Thickness of a film with (11-20) faces needed for a given ionisation energy in Al2SbAs (R3m)

At which thickness of a film with (11-20) faces does the ionisation energy of Al2SbAs (R3m) reach 5.378 eV, within 0.020 eV? Calculations with PBE in VASP 6.6.1 answer this. The settings available for runs are 4.2, 6.3, 8.5 and 10.6 Å, and no others.

The search begins with a run at 8.5 Å, which gives 5.055 eV. The value is below the target. The direction is not yet known, so a second run follows at 6.3 Å. It gives 5.057 eV. The direction was right, the step too short. So we continue to 4.2 Å. The result is 5.371 eV. This is close enough to the target of 5.378 eV. The search is complete.